## Finding a crystal with a given minimum direct gap among crystals of space group Fm-3m

This record follows a search through 9 crystals of space group Fm-3m for a minimum direct gap of 9.38 eV, within 0.20 eV. Each candidate is calculated in turn with HSE06, using the unnamed plane-wave code. For each candidate, the mean nearest-neighbour distance from earlier calculations is as follows.

| candidate | mean nearest-neighbour distance (Å) |
|---|---|
| CaTiF6 | 1.91 |
| Ba2LaTaO6 | 2.24 |
| ScTaPb2O6 | 2.17 |
| Ba2TaBiO6 | 2.23 |
| BaSrGe2O6 | 2.09 |
| Ba2TaInO6 | 2.19 |
| CaHfF6 | 2.04 |
| SrGeF6 | 1.88 |
| CaZrF6 | 2.04 |

The choice is guided by what earlier results show for crystals of space group Fm-3m: where the mean nearest-neighbour distance is larger, the minimum direct gap is mostly smaller. First we calculate Ba2TaInO6, which gives 5.97 eV. The value lies below the target. The next candidate, CaHfF6, has a smaller mean nearest-neighbour distance of 2.04 Å and yields 9.50 eV. So this is the crystal that was looked for, and no further candidates need to be checked.